The target is a lattice parameter c of 48.331 Å for Si9Pb (R3m), with a tolerance of 0.050 Å. The setting varied is the pressure. Each run uses PBE in CP2K. The set of possible settings was limited to 0, 2, 4 and 6 GPa.

The starting point is 6 GPa. It gives 48.038 Å. The value obtained so far is too low. Since pressure usually shortens the lattice parameters, the search moves to 4 GPa. This run gives 48.350 Å. This value meets the target of 48.331 Å within the tolerance. The search is complete.